**Looking through crystals of space group R-3m that contain silver for the right mean nearest-neighbour distance**

Which of the 11 crystals of space group R-3m that contain silver has a mean nearest-neighbour distance of 2.73 Å, give or take 0.03 Å? I checked one candidate at a time with PBE calculations in VASP 6.6.1. Below is the mean atomic mass of each candidate, which was known beforehand.

```
candidate,mean atomic mass (u)
La2AlAgAu4,150.07
AgSbF4,50.94
La2InAgAu4,161.05
AgSn2,115.10
Al3Ag,47.20
LaAgO2,69.69
Al4NiAg3,61.28
LiAg,57.41
Co2Cu2Ag,70.57
La2GaAgAu4,155.41
Li2ZnAg4Pb,89.74
```

Earlier results for crystals of space group R-3m that contain silver show that those with a higher mean atomic mass mostly have a larger mean nearest-neighbour distance as well, so I used that to guide the choice.

La2GaAgAu4 came first and gave 2.88 Å. With the result too high, AgSn2 came next because of its lower mean atomic mass (115.10 u). It gave 3.06 Å. Against the rule of thumb, AgSn2 took the result further from the target, which shows that the mean atomic mass isn't all that matters. To bring the value down, I chose Al4NiAg3, with a lower mean atomic mass of 61.28 u, and it gave 2.75 Å. That matches the target of 2.73 Å, so the search among the crystals ended here after three runs.